Which of these 8 sheets that contain bromine has an ionisation energy of 7.16 eV, within 0.05 eV? I calculate the ionisation energy one candidate at a time, with r2SCAN+rVV10 in VASP 6.6.1.

The mean nearest-neighbour distance of every candidate is already known from earlier calculations. I list them here.

| candidate | form | mean nearest-neighbour distance (Å) |
|---|---|---|
| CrSBr | single layer | 2.43 |
| CdBr2 | single layer | 2.79 |
| TiBr2 | single layer | 2.60 |
| PbBr2 | 3 layers | 3.03 |
| CrCoS2Br2 | 2 layers | 2.34 |
| Bi2BrClO2 | single layer | 2.58 |
| NiBr2 | single layer | 2.54 |
| CrBr3 | 2 layers | 2.50 |

Previous results for sheets that contain bromine link mean nearest-neighbour distance and ionisation energy. Those with a larger mean nearest-neighbour distance mostly have a higher ionisation energy, and I choose on that basis. I begin with TiBr2 and get an ionisation energy of 4.62 eV. That is below the target. Next is PbBr2, with a larger mean nearest-neighbour distance of 3.03 Å. Result: 7.13 eV. This is the crystal I was looking for.